Target: a band gap of 3.520 eV, within 0.200 eV, among 11 crystals with the rutile structure. Each candidate is calculated in turn with WC in SIESTA 5.4.2.

The candidates, with their known mean atomic mass:

| candidate | mean atomic mass (u) |
|---|---|
| MgH2 | 8.8 |
| CaBr2 | 66.6 |
| PdF2 | 48.1 |
| PbO2 | 79.7 |
| RuS2 | 55.1 |
| WO2 | 71.9 |
| CdF2 | 50.1 |
| ZrO2 | 41.1 |
| GeO2 | 34.9 |
| SnO2 | 50.2 |
| SiO2 | 20.0 |

Earlier results for crystals with the rutile structure show that those with a higher mean atomic mass mostly have a smaller band gap. This was used to guide the choice.

The first candidate is PbO2, with a band gap of 0.000 eV. To bring the result up, ZrO2 is calculated next, with a lower mean atomic mass of 41.1 u. It gives 3.452 eV. The target of 3.520 eV is met by this crystal. The search is complete after two runs.